This memo tracks a search through 9 crystals that contain manganese for an elastic constant C13 of 38.85 GPa, within 5.00 GPa. Each candidate is run separately with PET-OMat-S in UPET.

Here is the volume per atom of each candidate, taken from earlier calculations:

```
candidate           volume per atom (Å³)
Li3Mn (P4/mmm)                     16.61
ScMn2BiO6 (R3)                     12.21
MnFe4Ni3Pd2 (P4mm)                 12.35
MnCdPI (P3m1)                      24.07
Sr2VMnO6 (P4/mmm)                  12.03
SrMn2Si2 (P4mm)                    22.76
MnFe2Ni2 (P4/mmm)                  11.21
Mn4Co3Ni (P4/mmm)                  11.82
Mn3FeNi4 (P4/mmm)                  12.00
```

Earlier results for crystals that contain manganese show that a larger volume per atom mostly goes with a lower elastic constant C13. We use that to guide the choice. We start with Sr2VMnO6. Its elastic constant C13 is 86.05 GPa. Too high. Next is MnFe4Ni3Pd2, whose volume per atom is larger at 12.35 Å³, and it gives 149.40 GPa. Against the rule of thumb, MnFe4Ni3Pd2 ends up further from the target. Volume per atom is only part of the picture, so the search goes on. Since the value is too high, we try SrMn2Si2, which has a larger volume per atom of 22.76 Å³. Result: 36.57 GPa. So this is the one, and the search ends here.